I need the strain along [0001] under uniaxial stress at which HfWN2 (P-6m2) has a density of states near the Fermi level of 0.35 states/eV per atom, with a tolerance of 0.01 states/eV per atom. To find it I ran PBE calculations in ABINIT 10.8.3 at several settings. Only the following settings can be run: -2.4, -1.6, -0.8 and 0 %.

The first run, at 0 %, gives 0.28 states/eV per atom. I began at one end of the available settings. The value was too low, so the only settings left to try were on one side, and I continued with −1.6 %. It gave 0.35 states/eV per atom. This value is acceptable, and I stopped the search.